I search for the strain along [110] under uniaxial stress that gives V5SiB2 (I4/mcm) a uniaxial stress of 4.1 GPa (tolerance 0.8 GPa), calculating with PET-OMAD-S in UPET. Runs are possible at -2, -1, +1 and +2 % only, so I have to work with those points.

Run 1, at +2 %, gives 7.2 GPa.

The value so far is too high. Since more stretching needs more tensile stress, I moved to +1 %, which gives 3.7 GPa. That is within the tolerance, so I stop here after two runs.